The question is which biaxial strain in the (0001) plane brings the in-plane stress of Pt3Se4S2 (R3) to −4.20 GPa, within 0.40 GPa. Calculations with PBE+D3(BJ) in VASP answer it. The available settings are -2, -1, +1 and +2 %. No others can be run.

The search starts at −1 %. The result is −2.05 GPa. The value so far is too high. It is known that more stretching needs more tensile stress. This points to −2 %. The run there gave −4.09 GPa. This is within the tolerance. The search ends.